The question is which of 13 crystals that contain carbon has a shear modulus of 174.8 GPa, within 5.0 GPa. I calculated the shear modulus one candidate at a time with PET-OMat-S in UPET 0.3.1. Earlier calculations give the formation energy of each candidate, listed in the table below.

```
candidate     structure  formation energy (eV/atom)
Ti3CrC2        P6_3/mmc                       -0.50
TaNb4C2N3         P-6m2                       -0.80
ZrHfNbCN2          Pmmn                       -1.31
Ni3HgC            Pm-3m                        0.10
Nb4C4N               Cm                       -0.24
NbAl3C4            Cmmm                        0.24
TaSiC2            P-6m2                        0.29
SiGe2Sn3C2         Cmm2                        0.53
TaSi2Ge2C          Imm2                        0.29
TiCr4C5            R-3m                       -0.08
LiNi3C            Pm-3m                       -0.10
Ti3Ta2NbC6         C2/m                       -0.79
NbCr2Al2MoC2       P3m1                       -0.25
```

Earlier results for crystals that contain carbon suggest that the shear modulus is mostly lower when the formation energy is higher. That guided my choice.

The first candidate is Ti3CrC2, and its shear modulus comes out as 95.7 GPa. That is too low. The next candidate has a lower formation energy. It is TaNb4C2N3, at -0.80 eV/atom, and it gives 172.6 GPa. So this is the crystal I was looking for.